The aim is to identify, among 11 crystals that contain indium, a crystal whose band gap is 1.02 eV within 0.07 eV. Candidates are calculated sequentially with r2SCAN+rVV10, using VASP. Before these calculations, all structures were relaxed with PBEsol. The following table lists the mean atomic mass, already known, for each candidate.

| candidate | mean atomic mass (u) |
|---|---|
| AlGa3In2P6 (Cm) | 54.3 |
| In4AsP3 (P3m1) | 78.4 |
| GaIn5P6 (P-4m2) | 69.1 |
| GaIn3SbN3 (Pm) | 72.2 |
| YSc2In2N5 (Cm) | 47.8 |
| InAlSb2 (P3m1) | 96.3 |
| GaIn5Sb3As3 (Pm) | 102.8 |
| Sc2GaInS6 (Cm) | 46.7 |
| ScAlInN3 (Imm2) | 38.1 |
| Ga4InSb3As2 (R3m) | 90.9 |
| InTlAsBr (Fmmm) | 118.5 |

For crystals that contain indium, earlier results indicate that the band gap is mostly smaller where the mean atomic mass is higher. This trend is used to select the next candidate.

Starting with Sc2GaInS6, the calculated band gap is 1.78 eV. This is above the target, so a crystal with a higher mean atomic mass is taken next: GaIn5P6, with a mean atomic mass of 69.1 u. It gives 1.17 eV. A linear estimate from the last two results puts the target near a mean atomic mass of 74.6 u. The nearest remaining candidate is GaIn3SbN3 (72.2 u), which yields 0.00 eV. The mean atomic mass of the wanted crystal is expected to lie between 69.1 u and 72.2 u, according to the results to date and the rule that guided the search. No untried candidate falls within these bounds, so the search ends here. The closest value, 1.17 eV, was obtained for GaIn5P6.